# Films with (111) faces screened for a target surface energy

From a set of 15 films with (111) faces, a crystal with a surface energy of 2.230 J/m² (tolerance 0.090 J/m²) is sought. The calculations are carried out with MACE-MPA-0 in MACE, for one candidate at a time.

Earlier calculations provide the mean nearest-neighbour distance for every candidate, as given in the following table.

\begin{tabular}{lrrr}
\hline
candidate & crystal structure & film & mean nearest-neighbour distance (Å) \\
\hline
MnBe3(111) & Cu3Au type & 9.3 Å & 2.20 \\
K2PtCl6(111) & Fm-3m & 5.8 Å & 2.57 \\
Mg2Ge(111) & antifluorite & 3.7 Å & 2.73 \\
TaIr3(111) & Cu3Au type & 6.8 Å & 2.72 \\
Mo(111) & bcc & 5.4 Å & 2.55 \\
CeSn3(111) & Cu3Au type & 10.9 Å & 3.22 \\
Ni3Pd(111) & Cu3Au type & 6.3 Å & 2.51 \\
In(111) & bcc & 6.6 Å & 3.19 \\
NbCo3(111) & Cu3Au type & 8.3 Å & 2.51 \\
PdTe2(111) & Pa-3 & 11.4 Å & 2.70 \\
Pt(111) & fcc & 6.9 Å & 2.81 \\
PtSn2(111) & fluorite & 7.4 Å & 2.82 \\
TmMg3(111) & Cu3Au type & 5.4 Å & 3.15 \\
TiNi3(111) & Cu3Au type & 4.1 Å & 2.44 \\
LiAl3(111) & Cu3Au type & 11.6 Å & 2.81 \\
\hline
\end{tabular}

In earlier results for films with (111) faces, those with a larger mean nearest-neighbour distance have, for the most part, a lower surface energy. The selection of candidates takes this into account.

CeSn3(111) is taken as the starting candidate, and its surface energy is found to be 0.656 J/m².

This lies below the target. With its smaller mean nearest-neighbour distance of 2.73 Å, Mg2Ge(111) is calculated next and gives 0.667 J/m².

With the value too low, MnBe3(111) is chosen next for its smaller mean nearest-neighbour distance of 2.20 Å. The calculation returns 2.238 J/m².

With this result inside the tolerance, the crystal sought has been found after three runs.